For TiTa2MoS8 (Pmm2), which biaxial strain in the (010) plane brings the mean nearest-neighbour distance to 2.4344 Å, within 0.0006 Å? We calculate it with r2SCAN+D3(BJ), using VASP. The available runs are at -0.5, 0, +0.5 and +1 % only.

At +0.5 % the result is 2.4385 Å.

We are too high at the moment. We know that stretching a crystal usually moves its atoms apart. That points to 0 %, which gives 2.4347 Å. The result matches 2.4344 Å within the tolerance, which ends the search after two runs.